**Screening bromine-doped crystals for a target change in volume per atom**

The task here is to pick out, from 12 bromine-doped crystals, one with a change in volume per atom of 0.8 % to within 0.1 %. The change in volume per atom is calculated one crystal after another, using r2SCAN in the unnamed plane-wave code.

The table lists the distance to the site's neighbours of each candidate, known from previous calculations.

\begin{tabular}{lrrr}
\hline
candidate & crystal structure & defect & mean distance to neighbours (Å) \\
\hline
MoP2 & Cmc2\_1 & Br-doped, cell of 36 atoms & 2.43 \\
Ag2GeS3 & Cmc2\_1 & Br-doped, cell of 48 atoms & 2.53 \\
MgZn4Te5 & R3m & Br-doped, cell of 30 atoms & 2.79 \\
Pb4TeS3 & Amm2 & Br-doped, cell of 32 atoms & 3.22 \\
Mg2SeS & R3m & Br-doped, cell of 32 atoms & 2.75 \\
GaP & zinc blende & Br-doped, cell of 32 atoms & 2.76 \\
CsCrS2 & R-3m & Br-doped, cell of 28 atoms & 2.76 \\
InCuTe2 & I-42d & Br-doped, cell of 32 atoms & 2.84 \\
InTe & I4/mcm & Br-doped, +1\% biaxial strain in the (001) plane, cell of 32 atoms & 2.82 \\
GeSnSeS3 & P1 & Br-doped, cell of 36 atoms & 2.73 \\
MgO2 & Pa-3 & Br-doped, cell of 48 atoms & 2.20 \\
In4SeS3 & Pm & Br-doped, cell of 32 atoms & 2.91 \\
\hline
\end{tabular}

Earlier results for bromine-doped crystals show that those with a larger distance to the site's neighbours mostly have a smaller change in volume per atom. That guides which candidate to try. Candidate 1 is Br-doped In4SeS3, with a change in volume per atom of −1.3 %. The result is below the target, so the next candidate should have a smaller distance to the site's neighbours. Br-doped Ag2GeS3 has 2.53 Å and comes out at 1.4 %. A linear estimate from the two most recent results suggests a distance to the site's neighbours of approximately 2.61 Å. The nearest remaining candidate is Br-doped GeSnSeS3, with 2.73 Å, which yields 2.2 %. With Br-doped GeSnSeS3, the result moved off target despite its distance to the site's neighbours. The search goes on. We need a lower result, which points to a larger distance to the site's neighbours. Br-doped InCuTe2, with 2.84 Å, gives 0.8 %. This crystal fits the target of 0.8 %. The search ends here.